Goal: find which of 11 crystals that contain titanium has a volume per atom of 10.96 Å³, within 0.10 Å³. Candidates are calculated one at a time with vdW-DF in SIESTA. For guidance, the table gives the mean atomic mass of every candidate, already known.

| candidate | structure | mean atomic mass (u) |
|---|---|---|
| TiTaO4 | Pmn2_1 | 48.8 |
| TiNbO4 | Pmn2_1 | 34.1 |
| Mg2ZrTiO6 | Fm-3m | 28.4 |
| Hf4TiN5 | I4/mmm | 83.2 |
| TiVO4 | Imm2 | 27.1 |
| Ti2NiCu3W2 | I4mm | 89.1 |
| BaTiSnPbO6 | Imm2 | 60.7 |
| Ti2CN4 | P-3m1 | 23.4 |
| SrTiO3 | P4mm | 36.7 |
| TiO2 | P4_2/mnm | 26.6 |
| TiVO4 | Pmn2_1 | 27.1 |

Earlier results show that for crystals that contain titanium the mean atomic mass and the volume per atom mostly rise together: a higher mean atomic mass, a larger volume per atom. The choice follows this rule.

TiNbO4 comes first and gives 11.66 Å³.

Above target. The next candidate, Ti2CN4, has a lower mean atomic mass of 23.4 u and gives 11.04 Å³.

This is the crystal that was looked for, and the search ends.